Our aim is a crystal with a formation energy of -2.93 eV/atom, within 0.10 eV/atom, among 10 crystals that contain vanadium. We calculate candidates one after the other with PBEsol in VASP 6.6.1.

The following table collects the mean nearest-neighbour distance of the candidates from earlier calculations.

| candidate | mean nearest-neighbour distance (Å) |
|---|---|
| Hf2V (P-6m2) | 2.79 |
| HfVCoSi2 (I-4m2) | 2.42 |
| Hf2VO6 (P-3m1) | 2.09 |
| VCr2N3 (P-6m2) | 2.01 |
| V2MnSi (Heusler) | 2.50 |
| Ta3VN5 (Cm) | 2.06 |
| V2Zn5In (C222) | 2.67 |
| Ta3VSe10 (P-4) | 2.34 |
| HfTiNbVO8 (Pmmm) | 1.97 |
| HfV3C4 (Pm-3m) | 2.13 |

Earlier results for crystals that contain vanadium show that those with a larger mean nearest-neighbour distance mostly have a higher formation energy, and this guides the choice.

The search begins with Hf2V. Its formation energy is 0.21 eV/atom. The last value lies above the target, so the next candidate needs a smaller mean nearest-neighbour distance. We choose VCr2N3 (2.01 Å), which gives -0.95 eV/atom. Too high. We therefore turn to HfTiNbVO8, whose mean nearest-neighbour distance is smaller at 1.97 Å, and obtain -2.95 eV/atom. This crystal meets the criterion, and the search closes.